The question addressed here is at which strain along [100] under uniaxial stress the mean nearest-neighbour distance of Zn2CdSeS2 (I-4m2) reaches 2.428 Å, within 0.001 Å. It is answered by CHGNet 0.3.0 calculations in the chgnet package. The set of settings at which runs are possible is limited to -1, 0, +1 and +2 %.

At 0 %, the first calculation yields 2.432 Å. The current value is too high. It is known that stretching a crystal usually moves its atoms apart. The search therefore moves to −1 %, which yields 2.428 Å. The result is within the tolerance, so the search is complete after two runs.